At which share of Sn replaced by C does TiFe2Sn (Heusler) have a density of 7.44 g/cm³, within 0.06 g/cm³? The calculations below, done with r2SCAN in the unnamed plane-wave code, answer this. The available settings for runs are 0, 25, 50, 75 and 100 %, and no others.

At 75 %, the first run gives 7.74 g/cm³.

Since the result is too high and a single run shows no direction, I ran 50 % next. It gives 8.04 g/cm³.

That moved away from the target. Going to the other side, at 100 %, gives 7.46 g/cm³.

That is close enough to 7.44 g/cm³, so no further runs are needed.

For reference, the full list of runs, oldest first:

```
share replaced (%)	density (g/cm³)
75	7.74
50	8.04
100	7.46
```